# The strain normal to the plane of Nb2AsC (P6_3/mmc) as a function of biaxial strain in the (0001) plane

Calculations with r2SCAN in VASP serve to establish the biaxial strain in the (0001) plane at which Nb2AsC (P6_3/mmc) attains a strain normal to the plane of 1.1 %, within 0.2 %. The available runs are restricted to the settings -2.4, -1.2, +1.2 and +2.4 %.

The first run, at -2.4 %, gives 2.3 %. It is known that a crystal that is stretched in a plane usually gets thinner across it. With the present value too high, the appropriate next setting is -1.2 %, and it gives 1.1 %. The value is within the tolerance of the target, so the search stops here, after two runs in total.